Which of 14 crystals that contain indium has a mean nearest-neighbour distance of 2.7716 Å, to within 0.0300 Å? To answer this, candidates are calculated one after another with MACE-MPA-0+D3(BJ) in MACE. For all candidates, the mean atomic mass is available in advance, as shown below.

| candidate | mean atomic mass (u) |
|---|---|
| Al2GaInTeSe3 (Cm) | 75.4 |
| Al2GaInP4 (P-4m2) | 45.3 |
| AlGaIn2N4 (P3m1) | 47.8 |
| In4Te2SeS (Pm) | 103.2 |
| InBi4SbTe9 (Cm) | 148.1 |
| ScGaIn2Sb4 (P3m1) | 103.9 |
| Al3InAs4 (P-43m) | 61.9 |
| Ga2In2Sb3As (Cm) | 101.2 |
| Ga3InTeS3 (P3m1) | 68.5 |
| AlGa4InN6 (Cm) | 42.1 |
| AlInSbP (R3m) | 73.6 |
| Sc2GaInO6 (P-6m2) | 37.0 |
| Al2GaInN4 (Pmm2) | 36.8 |
| LiIn2AuSe4 (I-4) | 93.7 |

Among crystals that contain indium, a higher mean atomic mass has in earlier results mostly gone with a larger mean nearest-neighbour distance, and the selection is guided accordingly.

LiIn2AuSe4 is calculated first. Its mean nearest-neighbour distance is 2.5270 Å. Since the result is too low, the search moves to a higher mean atomic mass. The candidate ScGaIn2Sb4, whose mean atomic mass is 103.9 u, gives 2.7596 Å. This result matches the target within the tolerance, so the crystal is the one being looked for. The search required two runs.